To find which of 12 crystals of space group C222_1 reaches a lattice parameter c of 6.014 Å (within 0.020 Å), candidates were run one by one with GFN1-xTB in tblite. Each candidate's mean atomic mass is available beforehand, as listed here.

```
candidate  mean atomic mass (u)
Ga2InAs3                   79.8
AlGaIn3P5                  59.6
AlGa2P3                    43.2
AlGa2AsP2                  50.5
Si3GeSnC5                  33.6
Al3AsP2                    36.3
In3AsP2                    80.2
Al3As2P                    43.6
AlGa2As3                   65.2
In3As2P                    87.5
Si2Ge3Sn                   65.5
Si4GeSn                    50.6
```

Within crystals of space group C222_1, the mean atomic mass and the lattice parameter c have tended to rise together: those with a higher mean atomic mass mostly have a larger lattice parameter c. This informs the choice. AlGa2P3 was calculated first and gives 5.616 Å. With the result too low, the search moves to AlGaIn3P5, whose mean atomic mass is 59.6 u, a higher value. It yields 5.823 Å. A straight line through the last two results puts the target at a mean atomic mass of about 74.7 u. Of the remaining candidates, Ga2InAs3 comes nearest (79.8 u), and it gives 5.814 Å. Against expectation, Ga2InAs3 lands further from the target. Mean atomic mass alone does not decide the outcome, and the search goes on. Since the result falls short, In3As2P is chosen for its higher mean atomic mass of 87.5 u. Result: 6.045 Å. The next choice follows a straight line through the last two results, which reaches the target at a mean atomic mass near 86.5 u. Nearest remaining is In3AsP2 (80.2 u), with 6.007 Å. This is the crystal the search was looking for, so it ends here.